At what pressure does the c-axis Drude plasma energy of Sn (I4_1/amd) reach 8.800 eV, to within 0.020 eV? We answer this with PBEsol calculations in the unnamed plane-wave code. Since calculations could be done at 0, 1, 2 and 3 GPa only, the question must be answered among these values.

At 0 GPa, the starting point, the result is 8.554 eV. The first run used a setting at the end of the available range, and its result was too low. Only settings on one side therefore remain, and the next to try is 2 GPa, which gives 8.809 eV. The result is therefore acceptable and no further runs are needed.